Target: a density of 9.43 g/cm³ ± 0.02 g/cm³ for TaNb5N6 (P-62m). Setting varied: biaxial strain in the (0001) plane. Method: LDA, run in VASP 6.6.1. Only the settings -1.6, -0.8, 0, +0.8 and +1.6 % are available for runs.

At −0.8 % the first run gives 9.75 g/cm³. So far the value is too high, and stretching a crystal usually lowers its density. Hence the next run uses 0 %. Result: 9.64 g/cm³. A straight line through the last two runs reaches the target at about +1.53 %. The nearest available setting is +1.6 %, which gives 9.43 g/cm³. This lies within the tolerance of the target, so no further run is needed. Total: three runs.